At which biaxial strain in the (010) plane the volume per atom of Hf2TiWO8 (C2/m) comes to 11.894 Å³, within 0.020 Å³, is settled here by calculations with PBE in Quantum ESPRESSO. Only the settings -0.8, 0, +0.8 and +1.6 % were available for the runs.

First, +0.8 % is tried, giving 12.133 Å³. It is known that stretching a crystal usually gives it more volume. With the present value too high, the next run therefore uses −0.8 %, which yields 11.899 Å³. With this value inside the tolerance, the search is complete after two runs.